This page records a search for the biaxial strain in the (0001) plane that brings the minimum direct gap of Al2O3 (R-3) to 5.94 eV (tolerance 0.03 eV), using PBE as implemented in VASP. Structural relaxation was carried out beforehand with PBEsol, and the resulting structures were used without further change. Calculations are available only at -0.8, 0, +0.8 and +1.6 %.

The value obtained at 0 %, the starting point, is 5.82 eV.

The result lies too low, and one run alone does not indicate the direction of change. A second calculation at -0.8 % yields 5.96 eV. This agrees with the target of 5.94 eV within the tolerance, and the search ends after two runs.